Target: a mean nearest-neighbour distance of 2.492 Å for Al4SbAs3 (Pmm2), within 0.001 Å. To get there, the share of Al replaced by Ga is changed and each run is calculated in UPET with PET-MAD-S 1.6. Calculations are limited to 0, 25, 50, 75 and 100 %.

At 50 % the result is 2.485 Å.
With the value below target, the next run goes to 0 % to see the trend. It gives 2.492 Å.
That is within the tolerance of the target, so the search stops here.